To find which of 11 crystals that contain lithium has a minimum direct gap of 3.82 eV within 0.10 eV, I calculated the candidates one by one using VASP at the PBEsol level.

For each candidate, the formation energy was already available from earlier calculations. These values are as follows.

\begin{tabular}{lr}
\hline
candidate & formation energy (eV/atom) \\
\hline
LiCuB2C2 (P-3m1) & -0.06 \\
LiAlSe2 (R3m) & -0.94 \\
NaLiS2 (P3m1) & -0.88 \\
LiNb2HO6 (R3) & -2.30 \\
KLiI2O8 (R-3m) & -0.73 \\
LiLaO2 (R-3m) & -2.80 \\
Li3P (P6\_3/mmc) & -0.71 \\
Li2NbCo3O8 (R-3m) & -1.77 \\
Li5AgCl6 (P-3m1) & -1.62 \\
Li2ZnCdF6 (R3) & -2.51 \\
CsLi2CuO2 (I4/mmm) & -1.25 \\
\hline
\end{tabular}

In earlier results for crystals that contain lithium, those with a higher formation energy mostly had a smaller minimum direct gap. I relied on this when choosing the next candidate.

I began with Li2NbCo3O8, which gave 0.77 eV.

As the result was below the target, the next candidate needed a lower formation energy. LiLaO2, with -2.80 eV/atom, gave 4.33 eV.

I estimated the required formation energy at about -2.65 eV/atom with a straight line through the last two points. Li2ZnCdF6, at -2.51 eV/atom, was the closest match left and gave 3.80 eV.

Its value matches the target of 3.82 eV within the tolerance, so this is the crystal I was looking for.